I sought the strain along [010] under uniaxial stress at which the transverse strain of NiPtSi2 (Pmc2_1) reaches −0.70 % within 0.08 %, using MACE-MPA-0 calculations in MACE. Calculations can be carried out only at the following settings: -2, -1, +1 and +2 %.

The initial calculation at −2 % resulted in 0.78 %. It is known that a crystal that is stretched in one direction usually shrinks across it. As my value so far was too high, I moved to −1 %, where the calculation gave 0.38 %. A linear estimate from the last two runs places the target near +1.7 %. I therefore ran at +2 %, the closest setting available, and obtained −0.72 %. With this value inside the tolerance, I stopped the search after three runs in total.